## Strain along [001] under uniaxial stress as a handle on the density of SrSnO3 (cubic perovskite)

Using rigid-ion Morse in LAMMPS, we vary the strain along [001] under uniaxial stress for SrSnO3 (cubic perovskite) until its density comes to 6.34 g/cm³, within 0.01 g/cm³. We can run the calculations at -2, -1, 0, +1 and +2 %, and at no other settings.

The first run, at 0 %, gives 6.27 g/cm³.

So far the result is too low, and stretching a crystal usually lowers its density. That points to -2 % as the next setting. It gives 6.34 g/cm³.

This is within the tolerance, so the search ends here.